Target: a volume per atom of 22.529 Å³ for Al3InAs2P2 (Pmm2), within 0.010 Å³, to be reached by adjusting the strain along [100] under uniaxial stress. Runs use GFN1-xTB in tblite. The settings open to us are limited to -1.6, -0.8, 0, +0.8 and +1.6 %.

A first calculation at 0 % yields 22.659 Å³. Current result too high, and stretching a crystal usually gives it more volume, so the search moves to -1.6 %. Result: 22.531 Å³. Target reached within the tolerance after two runs, so no further runs are needed.